### Finding the biaxial strain in the (001) plane that gives Zn2Hg2TeSeS2 (Pm) the wanted mean nearest-neighbour distance

We want to find the biaxial strain in the (001) plane that brings the mean nearest-neighbour distance of Zn2Hg2TeSeS2 (Pm) to 2.449 Å, within 0.001 Å. The mean nearest-neighbour distance is calculated with Stillinger-Weber, using LAMMPS. Runs are possible at -1.5, -1, -0.5 and 0 % and at no other setting.

At -1.5 %, the first calculation gives 2.437 Å. So far the result is too low. It is known that stretching a crystal usually moves its atoms apart, and this points to -0.5 % as the next setting. That run gives 2.446 Å.

A straight line through the last two runs reaches the target at about -0.17 %. The nearest available setting is 0 %, which gives 2.450 Å. That is within the accepted range of the target, so the search finishes here.